## The biaxial strain in the (001) plane at which Ba2HfTiO6 (Pmm2) attains a prescribed volume per atom

This search seeks the biaxial strain in the (001) plane for which the volume per atom of Ba2HfTiO6 (Pmm2) equals 13.90 Å³ within 0.03 Å³. All runs are MACE-MPA-0 calculations in MACE. Only the settings -2, -1, 0, +1 and +2 % are available for calculation.

Starting at 0 %, the result is 14.19 Å³.

The last result was too high. The relevant physical fact is that stretching a crystal usually gives it more volume. Accordingly, -2 % was chosen next. This run gave 13.88 Å³.

The target is met within the tolerance. The search ends with this run.